# Finding the share of W replaced by Mo that gives WSiGe (I4mm) a target density

Which share of W replaced by Mo brings the density of WSiGe (I4mm) to 8.656 g/cm³, within 0.200 g/cm³? PBEsol calculations in the unnamed code give the answer. Settings are limited to 0, 25, 50, 75 and 100 %.

Starting at 100 % gives 7.753 g/cm³. The opening run took the outermost setting and fell short of the target. This leaves a single direction open. Moving to 75 % gives 8.606 g/cm³. The target, 8.656 g/cm³, is reached within tolerance, so the search ends here after two runs.